**Matching a chosen shear modulus within crystals of space group Fd-3m**

Aim: among 10 crystals of space group Fd-3m, find one with a shear modulus of 29.60 GPa, within 4.00 GPa. Candidates are calculated one by one with PBEsol in VASP.

The formation energy of every candidate is already known from earlier calculations. The values are these.

| candidate | formation energy (eV/atom) |
|---|---|
| Al2Si2O7 | -2.752 |
| ZrS2 | -1.574 |
| Ta2Hg2O7 | -2.017 |
| CsAlS2 | -1.074 |
| Si3N4 | -1.183 |
| LiCd | -0.267 |
| Sc2Ti2O7 | -3.304 |
| CsAlSe2 | -0.820 |
| LiGa | -0.344 |
| V2Cd2O7 | -1.925 |

Earlier results suggest a rule for crystals of space group Fd-3m. Those with a higher formation energy mostly show a lower shear modulus, and the next candidate is picked accordingly.

1. Starting with Al2Si2O7, the result is 98.19 GPa.
2. Too high. The next candidate should have a higher formation energy, so Ta2Hg2O7 (-2.017 eV/atom) is tried. It gives 76.42 GPa.
3. Linear estimate from the last two results: a formation energy of about -0.436 eV/atom. The closest remaining candidate is LiGa, at -0.344 eV/atom. It gives 32.08 GPa.

This is the crystal that was looked for, so the search ends here.